The aim is to find the biaxial strain in the (001) plane at which the density of NiGe (Pnma) reaches 7.991 g/cm³, to within 0.008 g/cm³. This is answered with PBE calculations in VASP 6.6.1. It should be borne in mind that the workflow permits runs at -0.75, 0, +0.75 and +1.5 % alone.

The search begins at 0 %, where the value is 7.935 g/cm³.

It is known that stretching a crystal usually lowers its density. With the present value too low, the search therefore moves to -0.75 %, which returns 7.990 g/cm³. With this the target of 7.991 g/cm³ is met to within tolerance, and no further runs are needed.